This section asks which strain along [010] under uniaxial stress gives PtGe (Pnma) a mean nearest-neighbour distance of 2.4889 Å, within 0.0006 Å, and answers it with PET-OMAD-S calculations in UPET 0.3.1. Calculations can be done at -2, -1, 0, +1 and +2 % and at no other setting.

Starting at 0 %, the result is 2.4872 Å.

With the value too low and the direction unknown after one run, the next run is at -1 %. It yields 2.4901 Å.

The search ends without a setting within the tolerance. Between -1 % and 0 %, which are adjacent, the result crosses 2.4889 Å, and -1 % comes closest with 2.4901 Å. Interpolating linearly between them gives roughly -0.6 %.